We look for a bulk modulus of 186.9 GPa, within 7.0 GPa, among 14 crystals of space group R3m that contain nitrogen. The bulk modulus is calculated with MACE-MPA-0 in MACE, one candidate at a time. First, the formation energy of every candidate. Earlier calculations give these values:

| candidate | formation energy (eV/atom) |
|---|---|
| Al2PN | −0.78 |
| Zr2HfNbN4 | −1.58 |
| AlGaIn5N7 | −0.17 |
| Y2Sc2AlN5 | −1.61 |
| Ga7BiAs3N3 | −0.08 |
| Al5P3N2 | −0.69 |
| Al2Ga2AsN3 | −0.69 |
| CaPCN | −0.46 |
| AlB3P2N2 | −0.51 |
| Ga2In5N7 | −0.06 |
| AlGa7As6N2 | −0.23 |
| ZnAlSeN | −0.64 |
| ScAlGa2N4 | −0.78 |
| CdGeN2 | 0.25 |

Earlier results give us a rule of thumb for crystals of space group R3m that contain nitrogen. When the formation energy is higher, the bulk modulus is mostly lower. This guides which candidate we try. We start with CaPCN. The result is 42.0 GPa. Too low. The next candidate should have a lower formation energy. We choose Y2Sc2AlN5, whose formation energy is −1.61 eV/atom, and get 184.9 GPa. The search is over after two runs: this crystal is the one we were looking for.